The question was which of 13 crystals of space group Amm2 came to a minimum direct gap of 4.79 eV, within 0.10 eV. Candidates were calculated one after the other with HSE06 in VASP 6.6.1.

The formation energy of each candidate was already known from earlier calculations:

```
candidate,formation energy (eV/atom)
TlSbF8,-2.081
ZnCd3TeSe2S,-0.669
Li8GeSnO8,-2.013
Ca8Bi3PO2,-1.654
TaTlF8,-2.689
ZnSnO3,-1.386
Li8ZrSnO8,-2.232
ZnSiO3,-2.323
Mg3ZnTeSe2S,-1.138
ZnGeO3,-1.652
Ca8Bi3SbO2,-1.658
Li8SiSnO8,-2.202
Ba3CdO4,-2.157
```

Guide for the choice: in earlier results for crystals of space group Amm2, those with a higher formation energy mostly had a smaller minimum direct gap. A first calculation on Ca8Bi3SbO2 gave a minimum direct gap of 1.81 eV. Below target, so the search went to ZnSiO3, whose formation energy of -2.323 eV/atom is lower. Result: 4.84 eV. Its result lay within the tolerance, so this was the crystal looked for. The search ended after two runs.